Finding the biaxial strain in the (0001) plane that gives SnBi4Te7 (P-3m1) the wanted volume per atom

Here we search for the biaxial strain in the (0001) plane that gives SnBi4Te7 (P-3m1) a volume per atom of 34.286 Å³, within 0.050 Å³. Each run is a calculation with rev-vdW-DF2 in VASP 6.6.1. We can only run the calculations at the following settings: 0, +1.2, +2.4 and +3.6 %. Values in between are not available.

Our first run is at +3.6 %. It gives 35.318 Å³. So far the value is too high. Here some physics helps: stretching a crystal usually gives it more volume. Following that, we try +1.2 % and get 34.665 Å³.

Following a straight line through the last two runs, the target should be at about -0.2 %. So we try 0 %, the nearest available setting, and get 34.307 Å³. This falls within the tolerance, so the search is finished.